Matching a required ionisation energy within films with (11-20) faces

The task is to find which of 10 films with (11-20) faces has an ionisation energy of 4.8 eV, within 0.1 eV. We calculate the ionisation energy one candidate at a time with r2SCAN in VASP. These calculations use structures previously relaxed with PBE. The table below lists the band gap of each candidate from earlier calculations.

| candidate | crystal structure | film | band gap (eV) |
|---|---|---|---|
| Al2AsP(11-20) | P3m1 | 6.0 Å | 1.384 |
| Si2Ge3Sn(11-20) | P3m1 | 4.1 Å, H-capped | 2.225 |
| Al2Ga3P5(11-20) | R3m | 7.8 Å | 1.630 |
| Ge3C(11-20) | R3m | 3.7 Å | 0.591 |
| La2WO6(11-20) | R-3 | 12.8 Å | 3.289 |
| NaCrSe2(11-20) | R-3m | 7.6 Å | 0.379 |
| MgSiN2(11-20) | P3m1 | 9.3 Å | 2.103 |
| BeTe(11-20) | wurtzite | 16.0 Å | 2.583 |
| La2Se2S(11-20) | P-6m2 | 9.3 Å | 1.549 |
| Sc2CS(11-20) | P3m1 | 5.7 Å | 1.286 |

Among films with (11-20) faces, those with a larger band gap mostly have a higher ionisation energy, according to earlier results. We use this to choose the next candidate. We start with NaCrSe2(11-20), which gives 4.6 eV. The value undershoots, so we select Ge3C(11-20), whose band gap of 0.591 eV is larger. This gives 4.8 eV. This crystal satisfies the target of 4.8 eV within the tolerance, and the search closes after two runs.